Searching crystals of space group Pmm2 for the desired volume per atom

The aim here is to find which of 13 crystals of space group Pmm2 has a volume per atom of 23.062 Å³ within 0.500 Å³, calculating the volume per atom with PBE+D3 in CP2K for one candidate at a time.

For every candidate, the table below gives the mean atomic mass, which was known beforehand.

```
candidate    mean atomic mass (u)
KLiAgI3                     89.10
In4B4Sb5As3                 83.51
AlInSbAs                    84.62
Hg4Te2SeS                  146.07
Al4Sb3P                     63.02
AlGaSbP                     62.36
GaIn3SbAs3                  95.09
LuGaAsP                     87.65
AlInAsP                     61.92
AlGaSbN                     58.12
AlGaSbAs                    73.35
Al2B2AsN3                   24.07
Al3InSb2As2                 73.64
```

Earlier results for crystals of space group Pmm2 show that those with a higher mean atomic mass mostly have a larger volume per atom, and this guided the choice of candidates.

For AlGaSbP, the first candidate, the calculated volume per atom is 24.891 Å³. To bring the value down, the search moves to a lower mean atomic mass and takes AlGaSbN (58.12 u), which gives 18.653 Å³. As the result falls short of the target, AlInAsP, with a higher mean atomic mass of 61.92 u, is calculated next and gives 24.400 Å³. After three runs, the search closes without finding the crystal. The rule that guided it, applied to the values obtained, calls for a mean atomic mass from 58.12 u to 61.92 u, but no remaining candidate has a mean atomic mass in that range. The closest value came from AlInAsP, which gave 24.400 Å³.